### Biaxial strain in the (100) plane as a control on the in-plane stress of Al6FeMo (C2/m)

Which biaxial strain in the (100) plane gives Al6FeMo (C2/m) an in-plane stress of 3.4 GPa, within 0.7 GPa, is the question here, and calculations with PBEsol in VASP 6.6.1 settle it. Only the settings -2.4, -1.2, +1.2 and +2.4 % enter the calculations, so the answer must come from among them.

The search starts at +2.4 %, where the result is 6.3 GPa. The value so far is too high. Since more stretching needs more tensile stress, the search moves to +1.2 %, which gives 3.3 GPa. This meets the target of 3.4 GPa within the tolerance, so no further runs are needed. Interpolation between the runs puts exactly 3.4 GPa at about +1.24 %.